Screening crystals that contain cobalt for a target elastic constant C12

This search covers 11 crystals that contain cobalt. The target is an elastic constant C12 of 159 GPa, with a tolerance of 4 GPa, and I calculate the candidates singly with MACE-MPA-0 in MACE 0.3.16. Earlier calculations already provide the volume per atom of each candidate. I list these values here.

```
candidate,structure,volume per atom (Å³)
Co3Ni4Si4,P3m1,11.43
FeCo2Ni4Pt,P-4m2,11.74
Li2MnCoP2,P-4m2,13.41
MnCo,CsCl type,11.88
Co2PdSi6,P-3m1,14.00
TaNbCo4,F-43m,12.76
TiCo6W,P4/mmm,11.72
CoNiPtSi6,I4mm,14.21
FeCo4CuS8,F-43m,14.64
Ti2Co7Mo4,R3m,12.74
Fe2CoPt,P4mm,12.90
```

Earlier results for crystals that contain cobalt indicate that the elastic constant C12 tends to be lower when the volume per atom is larger, so I chose candidates with this in mind.

The first candidate is Ti2Co7Mo4, with an elastic constant C12 of 152 GPa.

The value is too low. So the next pick is MnCo, whose volume per atom is smaller, at 11.88 Å³. It gives 133 GPa.

The result for MnCo moved away from the target, against the rule of thumb, so the volume per atom is not all that counts. I continue the search. Since the result is too low, I moved to Co3Ni4Si4, whose volume per atom is smaller at 11.43 Å³. The result is 213 GPa.

The value is above the target. I therefore chose FeCo2Ni4Pt, with its larger volume per atom of 11.74 Å³, and got 162 GPa.

This crystal meets the target of 159 GPa, and I stopped the search here.